For MoSi2 (I4/mmm), the question was at which pressure its phonon-limited resistivity at 300 K would equal 12.6 μΩ cm, to within 0.1 μΩ cm. Runs with PBEsol in the unnamed plane-wave code were made to answer it. Runs were possible at 0, 3, 6, 9 and 12 GPa and at no intermediate or further settings.

The first value obtained, at 0 GPa, was 14.3 μΩ cm.

Since the first run was at the limit of the range and gave too high a value, every remaining candidate lay on one side of it. The following run used 6 GPa and returned 12.8 μΩ cm.

That step moved towards the target without reaching it, and a run further on, at 12 GPa, gave 11.6 μΩ cm.

Since the target fell between the values at 6 GPa and 12 GPa, 9 GPa was chosen next. It gave 12.2 μΩ cm.

The target of 12.6 μΩ cm lay between the results for 6 GPa and 9 GPa, which were neighbouring settings, but neither result was within the tolerance. The closer of the two was 6 GPa, with 12.8 μΩ cm. A straight line between the two results reached the target at about 7.0 GPa.